The volume per atom of SiO2 (Ima2) is to be brought to 18.37 Å³, within 0.05 Å³, by varying the biaxial strain in the (001) plane. Each run is a Tersoff calculation in LAMMPS. Runs are possible only at the following settings: -3.6, -2.4, -1.2 and 0 %.

At -1.2 % the first run gives 18.50 Å³. The result so far is too high. As stretching a crystal usually gives it more volume, the search moves to -3.6 %, which yields 17.97 Å³.

The runs at -3.6 % and -1.2 % bracket the target. A run at -2.4 %, between them, gives 18.23 Å³. The search ends without a match. Between -2.4 % and -1.2 % the result passes through 18.37 Å³, but neither run falls within the tolerance. -1.2 % comes closest with 18.50 Å³, and a straight line between the two results suggests about -1.8 %.